The aim here is to find the biaxial strain in the (010) plane at which the strain normal to the plane of AlIn2SbAs2 (Imm2) equals -1.4 % to within 0.2 %. The calculations use PBEsol as implemented in Quantum ESPRESSO 7.5. Calculations are available only at -2.4, -1.2, +1.2 and +2.4 %.

The initial run is made at -2.4 % and gives 1.9 %. So far the value is too high. It is known that a crystal that is stretched in a plane usually gets thinner across it. The next run accordingly used +1.2 % and obtained -0.8 %.

A straight line through the last two runs reaches the target at about +2.0 %. The nearest available setting is +2.4 %, which gives -1.5 %. This lies within the tolerance, and the search ends after three runs.